Target: a density of 8.728 g/cm³ for Nb (bcc), with a tolerance of 0.040 g/cm³. We vary the pressure and calculate each case with PBE in ABINIT 10.8.3. Only 0, 4, 8 and 16 GPa are possible settings for a run here.

Starting from 0 GPa, we obtain 8.506 g/cm³. So far the result is too low. The physics helps here: pressure raises the density. Following that, we run 8 GPa and obtain 8.882 g/cm³.

A linear estimate through the last two runs points to about 4.7 GPa. We run the nearest setting, 4 GPa, and obtain 8.700 g/cm³. That is within the tolerance, so the search stops here.